## Search over biaxial strain in the (001) plane for the wanted isotopically pure lattice thermal conductivity at 300 K of MgS (rock salt)

This part of the work searches over biaxial strain in the (001) plane for MgS (rock salt) until its isotopically pure lattice thermal conductivity at 300 K matches 10.47 W/(m K) to within 0.40 W/(m K), using PET-OMat-S calculations in UPET 0.3.1. We can carry out the calculations at -1, 0, +1 and +2 %, and at no other settings.

The first run, at 0 %, gives 15.65 W/(m K).

That is too high, and one run doesn't tell us which way to go, so we tried +1 % next. It gives 13.24 W/(m K).

Drawing a straight line through the last two results puts the target near +2.1 %. We ran the closest available setting, +2 %, and got 10.49 W/(m K).

This is close enough to the target of 10.47 W/(m K), and we stop after three runs.